Goal: the pressure at which the Fermi velocity of Al2CoRu (P4/mmm) reaches 5.024 ×10⁵ m/s, within 0.007 ×10⁵ m/s. Calculations with r2SCAN in VASP 6.6.1 answer this. The available settings are limited to 0, 3, 6 and 9 GPa.

The first result, at 3 GPa, is 4.973 ×10⁵ m/s. Too low. One point gives no direction, so the second run is at 9 GPa, giving 5.068 ×10⁵ m/s.

By a straight line through the last two points, the target lies near 6.2 GPa. At 6 GPa, the closest available, the result is 5.022 ×10⁵ m/s. The result meets the target of 5.024 ×10⁵ m/s within tolerance, and the search is complete.